My aim was to find the share of S replaced by Se for which the lattice parameter c of GeS (R3m) comes to 10.6222 Å with an accuracy of 0.0200 Å. I did this with rVV10 in the unnamed code. My calculations are limited to the settings 0, 25, 50, 75 and 100 %.

My first run, at 75 %, gave 10.5559 Å. Since the result was too low and a single run did not show the direction, I ran a second calculation at 25 %, which gave 10.4216 Å. From a linear estimate based on the last two runs, the target should be at about 100 %. I ran the closest available setting, 100 %, and got 10.6150 Å. At 100 % I got 10.6150 Å, which meets the target, so the search ended here after three runs.